Finding a crystal with a chosen elastic constant C33 among crystals that contain aluminium

The question is which of 14 crystals that contain aluminium has an elastic constant C33 of 124 GPa, within 10 GPa. The elastic constant C33 is calculated with PET-OMat-S in UPET 0.3.1, one candidate at a time. For each candidate, the formation energy is known from earlier work. The table lists them.

```
candidate	formation energy (eV/atom)
AlCuBrN (R3m)	0.025
Al3BiSbAs (P3m1)	-0.126
ScAlBi2 (R3m)	0.000
YAlPt (P-62m)	-1.138
Al4PN3 (P3m1)	-1.027
VAlC2 (R3m)	0.143
Al2B2P3N (P3m1)	-0.439
ScAlGaN3 (I4mm)	-1.007
BaZrAl6 (P4/mmm)	-0.116
TiAl2Ag (R3m)	-0.070
Zr3Al2W3C4 (P3m1)	-0.452
ZnAl3Pd12 (P4/mmm)	-0.543
Al4In3As4P3 (R3m)	-0.371
Al4Te3 (R-3m)	-0.112
```

What helps in picking candidates is that, for crystals that contain aluminium, earlier results mostly pair a higher formation energy with a lower elastic constant C33.

1. The calculation for ScAlBi2, the first candidate, gives 67 GPa.
2. That is too low, so the next candidate should have a lower formation energy: Al3BiSbAs, with -0.126 eV/atom. It gives 102 GPa.
3. Too low. A lower formation energy should help, so Al4In3As4P3 is next, with a formation energy of -0.371 eV/atom, and it gives 127 GPa.

So this crystal is the one, found after three runs.